The target is an elastic constant C11 of 101.93 GPa, within 1.00 GPa. The candidates are 10 crystals of three elements. Each run uses PBE+D3 in CP2K 2026.2 on one candidate.

Previous calculations provide the volume per atom of all candidates. The table below lists them.

| candidate | structure | volume per atom (Å³) |
|---|---|---|
| Ca4SbAs | I4mm | 29.1 |
| Al2TeSe | R3m | 28.4 |
| GaInS2 | P6_3mc | 24.2 |
| Al2SeS | R3m | 23.4 |
| LiSbS2 | R-3m | 20.3 |
| LiAgS | half-Heusler | 17.2 |
| Al2SbAs | P-4m2 | 26.4 |
| In2SbP | P-4m2 | 30.8 |
| Ga2TeSe | R3m | 28.2 |
| In2TeSe | R3m | 33.3 |

Among crystals of three elements, a larger volume per atom mostly goes with a lower elastic constant C11. The search uses this to pick candidates. The search starts with GaInS2. The result is 88.38 GPa. This is below the target. The next crystal is LiSbS2, whose volume per atom of 20.3 Å³ is smaller. It gives 102.31 GPa. This value is close enough to the target. No further crystal is checked.